### Adjustment of the Poisson's ratio of TaP (I4_1md) by variation of share of P replaced by As

The aim is to find the share of P replaced by As at which the Poisson's ratio of TaP (I4_1md) reaches 0.2534, within 0.0007. This is determined by calculations with PBEsol in VASP 6.6.1. Calculations are available only at 0, 25, 50, 75 and 100 %.

The first run, at 25 %, gave 0.2573.

Being above the target, this value calls for a second run to show which way to go. At 50 %, 0.2609 was obtained.

The step was in the wrong direction. A run at 0 %, on the other side, resulted in 0.2531.

The target is thus reached at 0 %, with 0.2531, after three runs.